We have 11 crystals of space group P1 and want one with a band gap of 4.84 eV, allowing 0.20 eV. Calculations with PBEsol in Quantum ESPRESSO 7.5 are made for one candidate at a time. Earlier calculations give the following values of formation energy for the candidates.

| candidate | formation energy (eV/atom) |
|---|---|
| SiGeC2O8 | −1.599 |
| La2YScBe4O10 | −3.162 |
| Si6GeSn2C3 | 0.374 |
| NaLi7HfO6 | −2.189 |
| Al5Ga3C2O8 | −1.952 |
| Al10GaInP6N6 | −0.629 |
| Ga5InAs2P4 | −0.330 |
| ZrSi3Ge5Pb | 0.128 |
| AlGaB2N4 | −0.911 |
| In10Sb3As6P | −0.148 |
| Li2SnS2O | −1.183 |

Among crystals of space group P1, a higher formation energy has mostly gone together with a smaller band gap in earlier results, and this guides our choice.

The search opens with Ga5InAs2P4. Its band gap is 0.89 eV. The value lies below the target. Moving to a lower formation energy, we calculate NaLi7HfO6, whose formation energy is −2.189 eV/atom, and get 4.78 eV. The search is finished, since this crystal comes close enough to 4.84 eV. It took two runs.